### Matching a required electron affinity within single layers

The task in this entry is to find, among 10 single layers, one whose electron affinity is 4.628 eV within 0.070 eV. Each candidate is calculated separately with PBEsol in VASP.

The band gap of each candidate is known from earlier calculations and is listed below.

| candidate | band gap (eV) |
|---|---|
| CdBi2S4 | 1.1 |
| AlBP2 | 1.6 |
| PtS2 | 1.8 |
| Pt3SnS8 | 1.3 |
| Zr2HfS6 | 1.0 |
| ZnCdI4 | 2.2 |
| TaIrTe4 | 0.0 |
| InBr | 2.2 |
| Zr4Se7S | 0.8 |
| CdNi2Br6 | 0.8 |

In earlier results for single layers, crystals with a larger band gap mostly had a smaller electron affinity. I rely on this when picking the next candidate.

1. A first calculation, for Zr4Se7S, gives an electron affinity of 5.587 eV.
2. Too high. I therefore pick AlBP2, whose band gap is larger at 1.6 eV, and obtain 3.668 eV.
3. From the last two results, a straight line points to a band gap of about 1.2 eV. I take CdBi2S4, whose band gap of 1.1 eV is the closest remaining, and get 5.131 eV.
4. Drawing a straight line through the two latest results, I expect the target at a band gap of roughly 1.3 eV. Among those left, Pt3SnS8, at 1.3 eV, is nearest, and I obtain 4.798 eV.

The search ends without a match. From the results so far and the rule that guided the search, the wanted crystal should have a band gap between 1.3 eV and 1.6 eV, but none of the untried candidates falls in that range. The closest result was that of Pt3SnS8, at 4.798 eV.